## The minimum optical phonon frequency of crystals that contain aluminium: a screening study

The task is to find, among 11 crystals that contain aluminium, a crystal with a minimum optical phonon frequency of 230.6 cm⁻¹, within 6.0 cm⁻¹. Candidates are calculated one at a time with PBE in SIESTA.

The volume per atom of each candidate is known from earlier calculations and is listed below.

| candidate | structure | volume per atom (Å³) |
|---|---|---|
| GaAlSb2 | R3m | 30.398 |
| Al3Mo | I4/mmm | 15.274 |
| TaAlCo2 | P4/mmm | 12.973 |
| Al2SbP | R3m | 25.634 |
| LiAlO2 | R-3m | 8.387 |
| AlCoAg | I4mm | 14.129 |
| AlN | wurtzite | 10.686 |
| ZnAlCo | half-Heusler | 14.846 |
| Al2Mo | P4/mmm | 19.273 |
| LaAlO3 | cubic perovskite | 11.160 |
| MgAl2 | cubic Laves | 18.956 |

In earlier results for crystals that contain aluminium, the minimum optical phonon frequency is mostly lower when the volume per atom is larger. This relation is used to select the next candidate.

The calculation for Al3Mo, chosen first, gives a minimum optical phonon frequency of 191.1 cm⁻¹.

This is below the target, so the next candidate has a smaller volume per atom: LaAlO3, with a volume per atom of 11.160 Å³. It gives 153.7 cm⁻¹.

Against the rule of thumb, LaAlO3 moved the result away from the target. The volume per atom is therefore not the only factor, and the search goes on. With the result too low, the search turns to a smaller volume per atom. LiAlO2, with 8.387 Å³, gives 228.1 cm⁻¹.

This crystal therefore meets the criterion, and the search stops after three runs.